Hf3N4 (I-43d): electronic permittivity against share of Hf replaced by Ge

We search for the share of Hf replaced by Ge that brings the electronic permittivity of Hf3N4 (I-43d) to 5.28. The tolerance is 0.10. All runs use r2SCAN+D3(BJ) in the unnamed plane-wave code. Runs are possible only at 0, 33.3, 66.7, 83.3 and 100 %.

A run at 0 % comes first. It gives 10.12. The first run sat at the edge of the available settings. Its value came out too high. All remaining candidates lie on one side, and 66.7 % is next. It yields 6.54. A linear estimate from the last two runs points to about 90 %. We run at 83.3 %, the closest setting available. The result is 5.64. The last change was in the right direction. It was too small, so 100 % comes next. It yields 5.27. This is within the tolerance of the target, 5.28. The search ends here, after four runs. An interpolation between the runs puts exactly 5.28 at roughly 99.5 %.